The following question is considered: at which strain along [001] under uniaxial stress is a maximum zone-centre phonon frequency without LO shift of 717.4 cm⁻¹ obtained for ThTi2O6 (C2/m), within 1.0 cm⁻¹? It is answered by calculations with SevenNet-l3i5 in SevenNet 0.13.0. The settings open to calculation are restricted to 0, +1, +2 and +3 %.

A first calculation is made at 0 %, giving 735.8 cm⁻¹. A value that is too high was obtained in the first run, which used the end point of the range of settings. The remaining settings all lie on one side of it, and +1 % is taken next. It gives 726.3 cm⁻¹. A straight line through the last two runs reaches the target at about +1.9 %. The nearest available setting is +2 %, which gives 717.1 cm⁻¹. Since this falls within the tolerance, the search is complete, three runs having been made.

A summary of every run described so far is provided below, with the runs listed in the order in which they were made.

```json
[
  {"strain (%)": 0, "max. phonon at Γ, no LO shift (cm⁻¹)": 735.8},
  {"strain (%)": 1, "max. phonon at Γ, no LO shift (cm⁻¹)": 726.3},
  {"strain (%)": 2, "max. phonon at Γ, no LO shift (cm⁻¹)": 717.1}
]
```